At which biaxial strain in the (100) plane does the mean nearest-neighbour distance of Nb2CN (Pmm2) reach 2.2684 Å, within 0.0010 Å? We answer this with SevenNet-l3i5 calculations in SevenNet. The workflow accepts only -2, -1, 0, +1 and +2 % as settings, so the answer has to come from this list.

Starting at -1 %, we obtain 2.2459 Å. With the value too low, we turn to 0 %, because stretching a crystal usually moves its atoms apart. This run gives 2.2525 Å. A straight line through the last two runs reaches the target at about +2.4 %. The nearest available setting is +2 %, which gives 2.2679 Å. This lies within the tolerance, so the search stops here after three runs.